Searching crystals that contain strontium for a target Debye temperature

We look among 14 crystals that contain strontium for one with a Debye temperature of 166 K, to within 20 K. Each candidate is calculated separately with PET-OMat-S in UPET.

The table below lists the mean nearest-neighbour distance of each candidate, taken from earlier calculations.

```
candidate      structure  mean nearest-neighbour distance (Å)
SrMg2Bi2           P-3m1                               3.0745
Sr3Mn2O8            R-3m                               1.8864
SrZrBi2             R-3m                               3.1226
SrGaNO2           P4/mmm                               2.1563
SrRhAs          P6_3/mmc                               2.7383
Na3SrYSe4          P-43m                               2.8549
SrCa2As2           P-3m1                               3.0077
Sr2MnFeO6         P4/mmm                               2.0992
BaSrAl2Pt2          Pmm2                               2.8168
Sr2CaMgCu4As4       C2/m                               2.6427
SrCu2S2           I4/mmm                               2.5505
SrHfSb2             R-3m                               3.0397
SrCaS2            P4/mmm                               2.9502
Sr3HfMn2O9        P4/mmm                               2.1144
```

Among crystals that contain strontium, a larger mean nearest-neighbour distance has mostly gone with a lower Debye temperature in earlier results, and this guides which candidate to try next.

The calculation for Sr2MnFeO6, our first candidate, returns 578 K. Too high. We move to a crystal with a larger mean nearest-neighbour distance, namely SrMg2Bi2 (3.0745 Å), which gives 196 K. That is above the target, so the next candidate should have a larger mean nearest-neighbour distance: SrZrBi2, whose mean nearest-neighbour distance is 3.1226 Å. It gives 158 K. That meets the requirement, and this crystal is the one the search was after. The search took three runs.